The aim is to find the pressure for which Ba2TiSnO6 (P4/mmm) has a volume per atom of 12.726 Å³, to within 0.040 Å³. Calculations with rigid-ion Morse, carried out in LAMMPS, serve this purpose. The set of permitted settings comprises 0, 2.5, 5 and 10 GPa and nothing beyond these.

An initial calculation at 0 GPa yields 13.441 Å³. It is known that pressure lowers the volume per atom. As the value at this stage is too high, the search proceeds to 2.5 GPa, which gives 13.237 Å³.

A linear estimate based on the last two results places the target near 8.8 GPa. The run is therefore made at 10 GPa, the closest available setting, and yields 12.714 Å³. The result is therefore close enough to the target of 12.726 Å³, and the search ends after three runs.